Which of 12 films that contain cadmium has a work function of 3.99 eV? A deviation of up to 0.05 eV is accepted. The work function is computed with PBE in VASP, for one crystal after another. Earlier calculations provide the starting data. The table lists the mean nearest-neighbour distance for each candidate.

| candidate | crystal structure | film | mean nearest-neighbour distance (Å) |
|---|---|---|---|
| LiCdNi2P2(100) | – | 8 Å, Cd at the surface | 2.354 |
| Cd2AgAuSb2(11-20) | R3m | 7.1 Å | 2.806 |
| Mg5Cd(010) | C2/m | 14.3 Å | 3.092 |
| MgCd3(111) | Cu3Au type | 7.7 Å | 3.148 |
| Mg6CdPd(0001) | – | 10 Å, Pd at the surface | 2.919 |
| Li2Mg2Cd(110) | – | 9 Å, Cd at the surface | 2.966 |
| Sc3Cd2Ag5(110) | – | 12 Å, Cd at the surface | 2.917 |
| Cd3Ag3Au2(111) | – | 10 Å, Cd at the surface | 2.929 |
| Mg5CdO6(100) | C2/m | 4.6 Å | 2.035 |
| CdSe(001) | rock salt | 17.2 Å | 2.814 |
| MnCdTe2(11-20) | P-3m1 | 6.4 Å | 2.750 |
| MgZn2CdO4(010) | Amm2 | 12.0 Å | 1.968 |

In earlier results for films that contain cadmium, the mean nearest-neighbour distance and the work function mostly move in opposite directions. Candidates with a larger mean nearest-neighbour distance are therefore expected to have a smaller work function. This guides the choice.

Candidate one is MgCd3(111). It yields 3.93 eV.

The target is higher than this result. The next choice is Mg5Cd(010), whose mean nearest-neighbour distance is smaller, at 3.092 Å. It gives 3.42 eV.

The result for Mg5Cd(010) moved away from the target, against the rule of thumb. So the mean nearest-neighbour distance is not all that counts. The search continues. Since the value is too low, the next crystal needs a smaller mean nearest-neighbour distance. MnCdTe2(11-20) has a mean nearest-neighbour distance of 2.750 Å. Its calculated value is 4.88 eV.

From the two latest results, a linear estimate puts the target at a mean nearest-neighbour distance of 2.958 Å. The next candidate is Li2Mg2Cd(110), whose mean nearest-neighbour distance is 2.966 Å. The calculation gives 3.96 eV.

The target of 3.99 eV is met by this crystal. The search stops after four runs.